Our aim is a lattice parameter a of 6.152 Å for Al3InAs4 (P2/m), within 0.008 Å. The setting to vary is the pressure, and each run is a rev-vdW-DF2 calculation in CP2K 2026.2. Runs can be done at 0, 2.5, 5 and 7.5 GPa, but not at any setting in between or beyond.

The first run, at 5 GPa, gives 6.197 Å. Physics helps here: pressure usually shortens the lattice parameters. As the current value is too high, we move to 7.5 GPa. The result is 6.150 Å. That is close enough to the target of 6.152 Å, so the search ends after two runs. Exactly 6.152 Å would correspond to about 7.39 GPa, interpolating between the runs.